This search seeks the pressure at which the lattice parameter a of GeBi2Te2S2 (R3m) equals 4.1773 Å within 0.0020 Å, computed with rVV10 in the unnamed plane-wave code. Calculations are available only at 0, 0.5, 1 and 1.5 GPa.

At 0 GPa, the result is 4.2031 Å. The value is too high. Since pressure usually shortens the lattice parameters, the next setting is 1 GPa, which gives 4.1762 Å. This is within tolerance, and the search ends. An exact 4.1773 Å would follow at about 0.959 GPa, interpolated between runs.